This section follows a search for the strain along [010] under uniaxial stress that brings the volume per atom of ScTaO4 (Cmc2_1) to 12.583 Å³, with a tolerance of 0.020 Å³, based on PBEsol runs in GPAW. Runs are available at -1.5, 0, +1.5 and +3 % and at no other settings, which means the setting in question can only be one of these.

The initial run is made at 0 % and gives 12.633 Å³.
It is known that stretching a crystal usually gives it more volume. With the current value too high, this pointed the search toward -1.5 %, and the run there gave 12.546 Å³.
Although 12.583 Å³ falls between the results of the adjacent settings -1.5 % and 0 %, neither lies within the tolerance, so the search ends without a match. The best available setting is -1.5 %, giving 12.546 Å³, and interpolating linearly between the two results gives about -0.9 %.